The task is to find the pressure that brings the minimum direct gap of ZrGeO4 (I-4m2) to 3.16 eV, within 0.02 eV. Each run uses PBE in Quantum ESPRESSO. Only the settings 0, 2, 4, 6 and 8 GPa are available for this search.

At 6 GPa, the first calculation gives 3.42 eV.
The result lies above the target. A second run at 2 GPa shows the direction and gives 3.24 eV.
By a linear estimate from the last two runs, the target lies at about 0.2 GPa. At the nearest setting, 0 GPa, the result is 3.15 eV.
The value falls within the tolerance of the target, which ends the search.